The task is to find which of 11 crystals of space group P4/mmm has a formation energy of −0.47 eV/atom, within 0.05 eV/atom. We calculate the formation energy for one candidate at a time with LDA in SIESTA. The table below lists the mean nearest-neighbour distance of each candidate, taken from earlier calculations.

```
candidate   mean nearest-neighbour distance (Å)
TiAl5CoW                                 2.6103
ScInN2                                   2.2638
CsZn4Bi2As                               2.7972
TiCu                                     2.6381
TaPd                                     2.7547
NiAu2Sn                                  2.7877
In2AsP                                   2.7734
CaMg2BiN                                 2.4179
Ta3Al5                                   2.7590
Al2CoIr                                  2.4759
Ba2ScTaO6                                2.1459
```

Within crystals of space group P4/mmm, earlier results link the two properties. Crystals with a larger mean nearest-neighbour distance mostly have a higher formation energy, and we pick the next candidate with this in mind. First we calculate ScInN2 and get −1.31 eV/atom. Since the result is too low, the next candidate should have a larger mean nearest-neighbour distance. We take Al2CoIr (2.4759 Å) and get −0.86 eV/atom. From a straight line through the last two results, the target should sit at a mean nearest-neighbour distance of about 2.6597 Å. TiCu, with 2.6381 Å, is the nearest remaining candidate and gives −0.05 eV/atom. A straight line through the last two results puts the target at a mean nearest-neighbour distance of about 2.5540 Å. Among the remaining candidates, TiAl5CoW comes nearest (2.6103 Å), and it gives −0.20 eV/atom. After four runs, the search ends without a match. Going by the results so far and the rule we used to choose candidates, the crystal we want should have a mean nearest-neighbour distance between 2.4759 Å and 2.6103 Å, but none of the untried candidates falls in that range. The closest result was the one for TiAl5CoW, at −0.20 eV/atom.